Finding the biaxial strain in the (001) plane that gives Ga3AlAs4 (Pm) a chosen minimum direct gap

The minimum direct gap of Ga3AlAs4 (Pm) is to be brought to 0.60 eV, within 0.01 eV, by choosing the biaxial strain in the (001) plane. PBEsol calculations in GPAW 26.7.0 are used. Runs can be made at -2, -1, 0, +1 and +2 % only.

The search starts at 0 %. This gives 0.67 eV. This exceeds the target. A second run is needed to find the direction. At -2 %, the value is 0.73 eV.

The last two runs define a straight line. It meets the target at about +2.3 %. The next run is at +2 %, the nearest setting. The result is 0.49 eV. The results at 0 % and +2 % lie on either side of the target. So +1 % is tried next. It gives 0.60 eV. This is within the tolerance, and the search ended.